Question: at which biaxial strain in the (001) plane does the volume per atom of AlNi3C (Pm-3m) reach 10.488 Å³, within 0.020 Å³? We answer this with MACE-MPA-0 calculations in MACE 0.3.16. Only the settings -2.25, -1.5, -0.75 and 0 % are available for runs.

At 0 %, the first calculation gives 10.690 Å³. So far the result is too high. From physics, stretching a crystal usually gives it more volume. The next setting is chosen on the side this points to. −1.5 % gives 10.478 Å³. The target is met at −1.5 %, which gives 10.478 Å³. The search took two runs. For exactly 10.488 Å³, interpolation gives a setting of about −1.429 %.